# Tuning the ionisation energy of HgSe (zinc blende) by thickness of a film with (110) faces

Calculations with HSE06 in VASP 6.6.1 are used to determine the thickness of a film with (110) faces at which HgSe (zinc blende) has an ionisation energy of 5.75 eV, within 0.01 eV. For the relaxation of the structures, which was done first, r2SCAN was used. Calculations are available only at 4.3, 8.7, 13 and 17.4 Å, so the question can be answered only for these settings.

A first calculation is made at 8.7 Å and gives 5.82 eV. This is above the target, and a single run does not show in which direction to move, so a second run is made at 17.4 Å. It gives 5.75 eV. Since the target of 5.75 eV is met within the tolerance, the search stops here.